We look for a crystal with a band gap of 3.62 eV, give or take 0.20 eV, among 12 crystals of space group I4/mmm. The band gap is computed for one candidate after another, with PBE0@PBE in GPAW. The crystal structures used here had been relaxed beforehand with PBEsol. The following table gives the known mean atomic mass of each candidate.

```
candidate,mean atomic mass (u)
K2MgCl2F2,30.2
Ca4Bi2O,84.9
Ca2ZnN2,34.7
Na2PtH4,35.0
Ca4Sb2O,60.0
K3BrCl2,44.7
Pb3Te2Se,159.3
K2ZnCl2F2,36.1
Ba2ZnN2,73.6
Sr2ZnN2,53.7
K2HgO2,62.2
Nb2O5,38.0
```

For crystals of space group I4/mmm, earlier calculations suggest that the mean atomic mass and the band gap tend to move in opposite directions: a higher mean atomic mass mostly means a smaller band gap. That guides which candidate to try. The first candidate is Pb3Te2Se, and its band gap comes out as 1.34 eV. Below the target. Ca4Bi2O has a lower mean atomic mass, 84.9 u, and gives 2.25 eV. That is too low, so a crystal with a lower mean atomic mass is next: Ca4Sb2O, whose mean atomic mass is 60.0 u. It gives 2.34 eV. Too low a value calls for a lower mean atomic mass. The candidate Nb2O5, with 38.0 u, is calculated next and gives 3.57 eV. That matches the target of 3.62 eV, and the search ends after four runs.